Determination of the biaxial strain in the (100) plane at which TaNbO5 (P2/m) attains a specified strain normal to the plane

This record addresses the following question: at which biaxial strain in the (100) plane does the strain normal to the plane of TaNbO5 (P2/m) reach 0.476 %, within 0.100 %? The answer is determined by calculations with SevenNet-0 in SevenNet 0.13.0. Results exist for the settings -1, -0.5, +0.5 and +1 % only. Intermediate settings were not computed.

A first calculation at +1 % gives -1.024 %. As a crystal that is stretched in a plane usually gets thinner across it, and the value obtained so far was too low, the search continued with -0.5 %. The result was 0.454 %. As the result falls within the tolerance, the search is complete.